# Finding the biaxial strain in the (010) plane that gives Co5Cu3 (Fmm2) a target volume per atom

The volume per atom of Co5Cu3 (Fmm2) depends on the biaxial strain in the (010) plane. Which biaxial strain in the (010) plane gives 11.225 Å³, within 0.010 Å³? SevenNet-0 calculations in SevenNet are used to find out. Runs are available only at -1.5, -1, -0.5 and 0 %.

Starting at 0 % gives 11.365 Å³. Current value: too high. It is known that stretching a crystal usually gives it more volume. That points to −1 %, which gives 11.226 Å³. That is close enough to 11.225 Å³. Search done after two runs.